The pressure at which the volume per atom of YAlInN3 (Imm2) comes to 11.2 Å³, within 0.1 Å³, is sought. Calculations were performed with r2SCAN in VASP. No settings other than 0, 4, 8 and 16 GPa were considered in the calculations.

First, a run at 4 GPa is performed, giving 11.7 Å³. The next run used 16 GPa, which gave 11.1 Å³. This setting was chosen on the side indicated by physics, since pressure lowers the volume per atom and the preceding value was too high. The target 11.2 Å³ is thereby reached within the tolerance, and no further runs were made. An interpolation between the runs gives about 14.00 GPa for exactly 11.2 Å³.